This section searches 9 crystals of four elements for a formation energy of -0.6773 eV/atom, with a tolerance of 0.0700 eV/atom. We compute the formation energy of one candidate after another with PBEsol in Quantum ESPRESSO. Each candidate comes with a known mean atomic mass, listed here.

| candidate | structure | mean atomic mass (u) |
|---|---|---|
| Sr3Hf2TiO9 | P-3m1 | 54.11 |
| Y3Sc6GaN10 | Pm | 37.31 |
| AlGaInAs3 | Cm | 72.72 |
| BaCo2CN | Fmmm | 56.24 |
| TiAlWSn3 | Cc | 102.47 |
| Ga2In4As3N3 | P3m1 | 72.13 |
| LaCoNiGe2 | I-4m2 | 80.36 |
| ZrTiSiGe | Pmm2 | 59.95 |
| YSc2InN4 | P2/m | 43.71 |

For crystals of four elements, previous results indicate that mean atomic mass and formation energy mostly rise together, so that a higher mean atomic mass points to a higher formation energy. This serves as a guide in the search.

We begin with Sr3Hf2TiO9, which gives -3.3773 eV/atom. The value lies below the target. We therefore choose LaCoNiGe2, with a higher mean atomic mass of 80.36 u, and obtain -0.6488 eV/atom. This is the crystal the search looks for, and the search ends after two runs.